We want to know at which biaxial strain in the (001) plane the volume per atom of YN (rock salt) comes to 13.6 Å³, give or take 0.1 Å³. The calculations were done with LDA in CP2K. I should say that runs are possible at -1.6, -0.8, 0, +0.8 and +1.6 % and at nothing in between.

The first setting tried was 0 %, and it gave 14.0 Å³.

Up to now the value is too high. It is known that stretching a crystal usually gives it more volume. Following that, the search moves on to -1.6 %, where the result is 13.6 Å³. That meets the target within the tolerance, so there was no need to go further. In all, the search used two runs.